### Screening crystals of space group I4/mmm for a target maximum zone-centre phonon frequency without LO shift

This search examines 12 crystals of space group I4/mmm for a maximum zone-centre phonon frequency without LO shift of 567 cm⁻¹, with a tolerance of 20 cm⁻¹. Each candidate is calculated individually with PET-OMat-S, using UPET. For each candidate, the bulk modulus is available from earlier calculations. The values are as follows.

| candidate | bulk modulus (GPa) |
|---|---|
| Mn2CoNi12Pt | 186 |
| TaW2N3 | 285 |
| Co2Ag | 131 |
| MnFe3Pd4 | 149 |
| TiMn2Ga5 | 107 |
| SrLi2Si2 | 34 |
| Hf4NbC5 | 242 |
| Zr2Hf2NbN5 | 258 |
| ZrMo2CN2 | 262 |
| K2CdCl4 | 20 |
| ThGa2Ru2 | 137 |
| Ti2NbN3 | 273 |

Earlier results for crystals of space group I4/mmm show that those with a higher bulk modulus mostly have a higher maximum zone-centre phonon frequency without LO shift. This guides the choice of candidates.

The first candidate is Co2Ag, with a calculated maximum zone-centre phonon frequency without LO shift of 241 cm⁻¹. This is too low, so a crystal with a higher bulk modulus is taken next. The choice is TaW2N3, with a bulk modulus of 285 GPa, and it gives 641 cm⁻¹. A straight line through the last two results puts the target at a bulk modulus of about 257 GPa. Of the remaining candidates, Zr2Hf2NbN5 comes closest, at 258 GPa, and gives 554 cm⁻¹. This result matches the target within the tolerance, so the crystal is the one being looked for. The search required three runs.